Aim: find the biaxial strain in the (0001) plane at which the in-plane stress of AlN (wurtzite) reaches -4.7 GPa, within 0.9 GPa. Calculations with PBEsol in Quantum ESPRESSO answer this. The choice of setting is limited to -2, -1, +1 and +2 %.

The search starts at +2 %. The result is 8.3 GPa.

Result so far: too high. From physics, more stretching needs more tensile stress. The search therefore continues with +1 %, which gives 4.3 GPa.

From the last two runs, a straight line puts the target at about -1.2 %. At -1 %, the closest setting, the run gives -4.7 GPa.

The target -4.7 GPa is met within the tolerance. The search ends here.